Among 10 crystals that contain niobium, I looked for one with an effective electron mass of 0.430 mₑ, within 0.020 mₑ, calculating the effective electron mass with PBE in GPAW for one candidate at a time. The following table gives the minimum direct gap of the candidates, taken from earlier calculations.

```
candidate          minimum direct gap (eV)
TaNbH2O6 (R3)                        2.951
ScNbO4 (Cmmm)                        2.228
NaNbBi2O6 (P4mm)                     1.827
YNbO4 (Pmc2_1)                       2.972
Ba2NbBiO6 (Fm-3m)                    2.221
KNbAg2S4 (I-42m)                     0.903
NaNbO3 (R3m)                         3.561
TaNbS5 (Cm)                          0.816
KNbS3 (R3m)                          1.370
Nb2S5 (Pbam)                         0.389
```

For crystals that contain niobium, earlier results indicate that the effective electron mass is mostly larger where the minimum direct gap is larger. The choice of candidates followed this. I began with ScNbO4, whose effective electron mass came out as 0.870 mₑ. To bring the value down, the next crystal needed a smaller minimum direct gap. I took NaNbBi2O6, with 1.827 eV, and the result was 0.429 mₑ. That result identifies the crystal I was looking for, and no further candidates were examined.